A wanted shear modulus among crystals of three elements

Among 11 crystals of three elements, I want one whose shear modulus is 40 GPa, within 4 GPa. I run PET-OMAD-S in UPET 0.3.1, one candidate after another.

The volume per atom of every candidate is already known from earlier calculations. I list them here.

\begin{tabular}{lrr}
\hline
candidate & structure & volume per atom (Å³) \\
\hline
CsScSe2 & R-3m & 28.026 \\
InAsO4 & I4\_1/a & 11.044 \\
AlIn3N4 & Pm & 14.119 \\
RbIO3 & R3m & 17.805 \\
ZnGeAs2 & I-42d & 22.433 \\
Hf3Ga2Cu4 & P-62m & 15.320 \\
Lu3InP & Pm-3m & 25.896 \\
TaW14Mo & I-42m & 16.033 \\
InTlS2 & I4/mcm & 24.778 \\
TaNb4C5 & R-3m & 11.014 \\
HfGeN2 & P4/mmm & 11.455 \\
\hline
\end{tabular}

Among crystals of three elements, a larger volume per atom has mostly gone with a lower shear modulus in earlier results. This guides my choice.

1. Starting with InTlS2: 14 GPa.
2. That is below the target. Next is ZnGeAs2, with a smaller volume per atom of 22.433 Å³. Result: 37 GPa.

This crystal fits, which ends the search.